Matching a required formation energy within a set of crystals that contain copper

The task: among 12 crystals that contain copper, find one with a formation energy of -0.52 eV/atom, give or take 0.08 eV/atom. Each candidate is calculated separately with r2SCAN, using VASP 6.6.1. The table below gives the mean atomic mass of each candidate, which is known beforehand.

| candidate | structure | mean atomic mass (u) |
|---|---|---|
| YCuS2 | R-3m | 54.1 |
| CuAu3Pd | P3m1 | 152.2 |
| Ta2CuO6 | Cmmm | 57.9 |
| LiCu2Sb2 | I4/mmm | 75.5 |
| Ni2CuSn | Heusler | 74.9 |
| In3CuAg2Sn2 | Pm | 107.6 |
| Cu2AgGe | Heusler | 76.9 |
| MgCuO2 | P2_1/m | 30.0 |
| InCuPt2 | P4/mmm | 142.1 |
| InCuSnBi | P3m1 | 126.5 |
| SrCu2As2 | P-3m1 | 72.9 |
| CdCu2SnSe2S2 | Amm2 | 72.5 |

This trend holds for crystals that contain copper in earlier results: a higher mean atomic mass mostly comes with a higher formation energy. It helps us decide which candidate to try.

As a first try we take InCuSnBi. The calculated formation energy is 0.10 eV/atom. Since the result exceeds the target, the next candidate has a lower mean atomic mass. This is In3CuAg2Sn2 (107.6 u), which gives 0.08 eV/atom. Too high a result points to a lower mean atomic mass, and Cu2AgGe, at 76.9 u, is calculated next, yielding 0.15 eV/atom. The result for Cu2AgGe moved away from the target, against the rule of thumb. So the mean atomic mass is not all that counts here. Since the result exceeds the target, the next candidate has a lower mean atomic mass. This is YCuS2 (54.1 u), which gives -1.54 eV/atom. From the last two results, a straight line points to a mean atomic mass of about 67.9 u. Among those left, CdCu2SnSe2S2 is closest with 72.5 u. The calculation gives -0.49 eV/atom. That matches the target of -0.52 eV/atom, so the search ends with this crystal.